Here we search for the thickness of a film with (111) faces that gives Na2S (antifluorite) an electron affinity of 1.35 eV, with a tolerance of 0.01 eV, by running LAK calculations in VASP. Before these calculations, the crystal structures had been relaxed with a different method, r2SCAN. Runs are available at 3.8, 7.5, 11.3 and 15.1 Å and at no other settings.

A first calculation at 11.3 Å yields 1.30 eV. Since the value is too low and one run gives no direction, we probe at 3.8 Å. This gives 1.51 eV.

Now the target is bracketed by 3.8 Å and 11.3 Å. A run at 7.5 Å, between the two, gives 1.35 eV. This is within the tolerance of the target, so the search ends here after three runs.